Target: an effective hole mass of 0.70 mₑ for LiGaS2 (I-42d), to within 0.01 mₑ. Variable: share of S replaced by Se. Calculations: TASK, GPAW 26.7.0. The calculations used structures previously relaxed with r2SCAN. Calculations are available only at 25, 50, 75 and 100 %.

The first run, at 100 %, gives 0.58 mₑ. Run 1 was placed at a boundary setting and returned a value below the target. All remaining candidates lie on one side of it. The next run, at 75 %, returned 0.62 mₑ.

A straight line through the last two runs reaches the target at about 25 %. The nearest available setting is 25 %, which gives 0.70 mₑ. The deviation from the target 0.70 mₑ is within the tolerance, so the search stops here.